Among 13 crystals of space group R3, we want one with a transverse speed of sound of 2.87 km/s, accepting a deviation of up to 0.09 km/s. The candidates are run one by one with SevenNet-l3i5 in SevenNet 0.13.0. For each candidate, the volume per atom is known from previous calculations, as listed below.

| candidate | volume per atom (Å³) |
|---|---|
| YAlO3 | 12.42 |
| Co3NiO6 | 9.13 |
| Os4Si3Ge | 13.97 |
| ScAlO3 | 10.64 |
| Zn2GeSnO6 | 10.85 |
| Lu2GaInO6 | 12.60 |
| Ta3Nb3HgSn | 18.89 |
| LuSc2AlO6 | 11.40 |
| Sc2GaInSe6 | 25.15 |
| LiHf2BiO6 | 13.24 |
| Ba3Mg2ZnB3O9F3 | 14.10 |
| ScAlGa2O6 | 10.13 |
| Nb3AlPtW3 | 16.71 |

Among crystals of space group R3, a larger volume per atom has mostly gone together with a lower transverse speed of sound in earlier results. That trend helps decide which candidate to try next. Our first calculation was for ScAlO3. Its transverse speed of sound is 4.88 km/s. Too high. We therefore moved to a larger volume per atom and took Ta3Nb3HgSn, with 18.89 Å³. It yields 1.76 km/s. Drawing a straight line through the last two results, we expect the target at a volume per atom of roughly 15.95 Å³. Nb3AlPtW3, with 16.71 Å³, is the nearest remaining candidate and gives 2.27 km/s. A linear estimate from the two most recent results gives a volume per atom of about 14.15 Å³. The nearest remaining crystal is Ba3Mg2ZnB3O9F3, with 14.10 Å³, and it gives 2.66 km/s. The last two results define a straight line that reaches the target at a volume per atom of about 12.69 Å³. Among those left, Lu2GaInO6 is closest (12.60 Å³), and its result is 2.81 km/s. This is within the tolerance, so this crystal is the one sought.